Of 9 crystals that contain manganese, I want the one whose mean nearest-neighbour distance is 1.959 Å, within 0.050 Å. Calculations with r2SCAN in VASP 6.6.1 are done for one candidate at a time. The mean atomic mass of each candidate is already known and is listed below.

| candidate | structure | mean atomic mass (u) |
|---|---|---|
| MnAu3 | Cu3Au type | 161 |
| RbMnBi | P4/nmm | 116 |
| Na3MnPCO7 | P2_1/m | 21 |
| MnRu2Sn | Heusler | 94 |
| VMnCuO4 | Cmcm | 33 |
| K2MnF6 | Fm-3m | 27 |
| MnFe3 | Cu3Au type | 56 |
| KMnCO3F | P-6m2 | 25 |
| MnAlRu2 | Heusler | 71 |

Among crystals that contain manganese, the mean atomic mass and the mean nearest-neighbour distance have mostly risen together in earlier results: where the mean atomic mass is higher, the mean nearest-neighbour distance is usually larger. The search uses this as a guide.

The calculation for MnRu2Sn, the first candidate, gives 2.686 Å.

That is too high, so the next candidate should have a lower mean atomic mass: K2MnF6, with 27 u. It gives 2.048 Å.

Since the value is too high, a lower mean atomic mass is needed. Na3MnPCO7 has 21 u and gives 1.685 Å.

That is too low, so the next candidate should have a higher mean atomic mass: KMnCO3F, with 25 u. It gives 1.714 Å.

Summary after four runs: the search found no crystal. With 1.959 Å as the target, the search rule and the results in hand place the wanted mean atomic mass between 25 u and 27 u, and no remaining candidate has a value there. The closest result was 2.048 Å, for K2MnF6.